At what pressure does the density of ScAs (rock salt) reach 5.0 g/cm³, to within 0.1 g/cm³? This is answered with a series of PBE calculations in CP2K 2026.2. The permitted settings are fixed at 0, 5, 10 and 15 GPa, and no other values can be requested.

At 0 GPa, the initial run yields 4.8 g/cm³.

At this point the result is too low. It is known that pressure raises the density, so the search moves to 5 GPa, obtaining 5.1 g/cm³.

This meets the target of 5.0 g/cm³ within the tolerance, which concludes the search.

By interpolation, the setting giving exactly 5.0 g/cm³ is about 3.33 GPa.